The task: among 11 crystals of space group Pm that contain nitrogen, find one with a Young's modulus of 136.2 GPa, within 10.0 GPa. Each candidate is calculated in turn with PET-OMat-S in UPET 0.3.1.

Below is the formation energy of each candidate, taken from earlier calculations.

| candidate | formation energy (eV/atom) |
|---|---|
| Y4Sc2InBN8 | -1.344 |
| Zr5HfC2N4 | -1.565 |
| Al4Ga4AsN7 | -0.707 |
| Hf5WMo2N8 | -1.198 |
| Hf3W3Mo2N8 | -0.873 |
| Al2Ga4As5N | -0.346 |
| YAl3Ga3InN8 | -0.827 |
| ScIn3N4 | -0.394 |
| AlGaB2N4 | -0.722 |
| Zn6WTeN8 | -0.050 |
| ScInN2 | -0.824 |

The choice is guided by earlier results. In crystals of space group Pm that contain nitrogen, a higher formation energy mostly comes with a lower Young's modulus.

First up: Al2Ga4As5N, with a Young's modulus of 102.4 GPa. Too low. We move to a lower formation energy and pick ScIn3N4 (-0.394 eV/atom). The result is 137.5 GPa. Close enough. This is the crystal with a result near 136.2 GPa, and no more candidates are needed.